The task is to find the biaxial strain in the (100) plane at which the strain normal to the plane of NiPdSiGe (Pm) reaches -1.4 %, within 0.2 %. Calculations with MACE-MPA-0 in MACE 0.3.16 answer it. Only -2, -1, +1 and +2 % can be used. Other settings are not available for runs.

First run: at +1 %, the value is -1.0 %. So far the result is too high. Since a crystal that is stretched in a plane usually gets thinner across it, the search moves to +2 %. That run gives -1.9 %. The search ends without a match. The results for +1 % and +2 % bracket -1.4 %. No setting lies between them. Neither is close enough. The best is +1 %, which gives -1.0 %. A line through both results crosses the target near +1.4 %.